# Search among films that contain zinc for a given ionisation energy

Task: find, among 9 films that contain zinc, a crystal whose ionisation energy is 6.18 eV (tolerance 0.07 eV). Method: LDA, program: SIESTA, one candidate per run. Before these calculations, the structures were relaxed with PBEsol. Earlier calculations give the band gap for each candidate, as listed below.

| candidate | crystal structure | film | band gap (eV) |
|---|---|---|---|
| ZnGeN2(100) | Pna2_1 | 5.4 Å | 1.608 |
| ZnCd3Se2S2(010) | Cm | 4.1 Å | 2.592 |
| Mg4ZnO5(010) | Immm | 6.3 Å | 2.945 |
| MgZnCd2O4(11-20) | P3m1 | 5.1 Å | 1.168 |
| Mg3Zn2O5(100) | C2/m | 17.3 Å | 0.315 |
| MnZnCdTe3(010) | Imm2 | 8.8 Å | 0.352 |
| ZnWO4(001) | P2/c | 4.9 Å | 3.813 |
| MgZnO2(100) | Pmmn | 9.0 Å | 0.968 |
| HfZn2SnO6(010) | P2_1/c | 8.0 Å | 2.012 |

The choice is guided by earlier results for films that contain zinc: in these, a larger band gap mostly comes with a higher ionisation energy. For MgZnCd2O4(11-20), the first candidate, the calculated ionisation energy is 5.68 eV. Too low, so a larger band gap is chosen: ZnGeN2(100), at 1.608 eV. Result: 5.84 eV. Fitting a straight line to the last two results gives a band gap of roughly 2.543 eV. Of those left, ZnCd3Se2S2(010) (2.592 eV) is nearest, and its value is 6.17 eV. This is the crystal that was looked for. The search took three runs.